HSE06 calculations in PySCF, one candidate at a time, are used to find which of 12 crystals that contain arsenic has a band gap of 0.81 eV to within 0.07 eV. The calculations used structures previously relaxed with r2SCAN.

Known mean atomic mass of each candidate:

| candidate | mean atomic mass (u) |
|---|---|
| NbAs (I4_1md) | 83.91 |
| CdSnAsP (I2_12_12_1) | 84.25 |
| Al3SbAs2 (I-4m2) | 58.76 |
| Ga2In2Sb3As (Pm) | 101.16 |
| RuAs2 (Pnnm) | 83.64 |
| Ga3AlAs4 (Amm2) | 66.98 |
| SiSnPb2As4 (I-4) | 107.61 |
| B2SbAs (R3m) | 54.58 |
| La4AsN3 (Pm-3m) | 84.07 |
| Al4SbAs2P (I-4) | 51.31 |
| Ga3InAs4 (P-43m) | 77.96 |
| In4SbAsP2 (Pmm2) | 89.74 |

Among crystals that contain arsenic, a higher mean atomic mass has mostly gone with a smaller band gap in earlier results. The search uses this to pick candidates. The search starts at CdSnAsP, which gives a band gap of 0.58 eV. Too low, so a crystal with a lower mean atomic mass is next: Ga3InAs4 (mean atomic mass 77.96 u). It gives 0.76 eV. This crystal matches the target within the tolerance, which ends the search after two runs.